## Finding the strain along [100] under uniaxial stress that gives Ga2SnTe (I-42d) a chosen volume per atom

The aim is to find the strain along [100] under uniaxial stress for which Ga2SnTe (I-42d) has a volume per atom of 30.101 Å³, with a tolerance of 0.020 Å³. Each run is a calculation with r2SCAN in VASP. Calculations are available only at the following settings: -1.5, 0, +1.5 and +3 %.

Starting at 0 %, we obtain 29.938 Å³. We know that stretching a crystal usually gives it more volume. With the value too low, the next run uses +1.5 % and gives 30.100 Å³. This is within the tolerance, so the search stops here.